**Screening of crystals that contain carbon by band gap**

The aim was to find which of 8 crystals that contain carbon had a band gap of 1.92 eV, within 0.03 eV. The band gap was calculated with PBEsol in ABINIT for one candidate at a time. The atomic positions and cell shapes were taken from an earlier relaxation with LDA.

The mean atomic mass of each candidate was already known and is listed in the following table.

```
candidate,structure,mean atomic mass (u)
SiSnC3,R3m,36.57
SiC,P6_3mc,20.05
In2CS,R3m,68.43
Al2CS,R3m,24.51
Sc2CS,R3m,33.50
HfSi7C8,P3m1,29.45
TiSi7C8,P3m1,21.28
Ga2CS,R3m,45.88
```

For crystals that contain carbon, previous results indicated that the mean atomic mass and the band gap mostly moved in opposite directions, those with a higher mean atomic mass having a smaller band gap. This informed the selection. The first calculation, for Sc2CS, yielded 0.69 eV. To raise the result, a candidate with a lower mean atomic mass was selected, namely SiC (20.05 u). It gave 1.91 eV. This crystal matched the target of 1.92 eV, and the search ended after two runs.